# Biaxial strain in the (0001) plane needed to reach a target density for TaAl10Co (R-3)

Goal: find the biaxial strain in the (0001) plane at which TaAl10Co (R-3) has a density of 4.813 g/cm³ within 0.008 g/cm³, using PBEsol calculations in VASP. Runs are possible only at -2.4, -1.6, -0.8 and 0 %.

First run: 0 %, giving 4.654 g/cm³. So far the result is too low. Because stretching a crystal usually lowers its density, the search turns to -1.6 %. The run there gives 4.764 g/cm³. A straight line through the last two runs reaches the target at about -2.31 %. The nearest available setting, -2.4 %, gives 4.818 g/cm³. The target of 4.813 g/cm³ is met within the tolerance, and the search is complete after three runs.

For reference, every run from the steps above is collected here, in order.

| strain (%) | density (g/cm³) |
|---|---|
| 0 | 4.654 |
| -1.6 | 4.764 |
| -2.4 | 4.818 |